### Density of Ti3AlN (Pm-3m) and the pressure required for a given value

At what pressure does the density of Ti3AlN (Pm-3m) reach 4.57 g/cm³, within 0.01 g/cm³? Calculations with PET-MAD-S 1.6 in UPET 0.3.1 are used to answer this. The settings open to calculation are restricted to 0, 1.5, 3 and 6 GPa.

The search begins at 0 GPa, which gives 4.39 g/cm³. The search has so far produced a value that is too low. Because pressure raises the density, it proceeds to 1.5 GPa, where the result is 4.44 g/cm³. Drawing a straight line through the two latest results gives roughly 5.4 GPa. The run is made at 6 GPa, the nearest available, and returns 4.57 g/cm³. That result lies within the tolerance, and the search is complete.